Runs with PBE+D3(BJ) in VASP determine at which pressure the static permittivity of WMoS4 (P-6m2) comes to 13.2, within 0.1. No settings other than 0, 2, 4 and 6 GPa are available for runs.

The search starts at 0 GPa, with a result of 12.3. The result of the first run, made at an end of the range, is too low. Only settings on one side are left, and 4 GPa comes next, giving 13.2. That is close enough to the target, so the search stops here.